Effective electron mass among crystals that contain sulfur

We search 11 crystals that contain sulfur for an effective electron mass of 0.501 mₑ, within 0.030 mₑ, calculating one candidate at a time with PBEsol+D3(BJ) in GPAW. The crystal structures were relaxed beforehand with PBEsol.

Values of the band gap for all candidates were available from earlier calculations and are collected below.

| candidate | structure | band gap (eV) |
|---|---|---|
| MgZn2SeS2 | P3m1 | 1.722 |
| KHS | Pmc2_1 | 3.026 |
| LiHS | Pmc2_1 | 3.272 |
| NaHS | Pmc2_1 | 3.021 |
| MgZn2CdS4 | P3m1 | 1.584 |
| Zn3SeS2 | I-4m2 | 1.696 |
| MgZn2S3 | P3m1 | 2.233 |
| AlGa2InS6 | R3 | 1.042 |
| CaSO4 | I4_1/a | 6.090 |
| NaLiS2 | P6_3/mmc | 1.235 |
| AgHS | Pmc2_1 | 1.014 |

Among crystals that contain sulfur, a larger band gap has mostly gone with a larger effective electron mass in earlier results, and the search uses this as a guide.

Starting with MgZn2CdS4, the result is 0.171 mₑ.

Below the target, the search moves to a larger band gap and takes NaHS (3.021 eV). This gives 0.424 mₑ.

A straight line through the last two results puts the target at a band gap of about 3.458 eV. Of the remaining candidates, LiHS comes nearest (3.272 eV) and gives 0.472 mₑ.

LiHS meets the target with 0.472 mₑ, after three runs.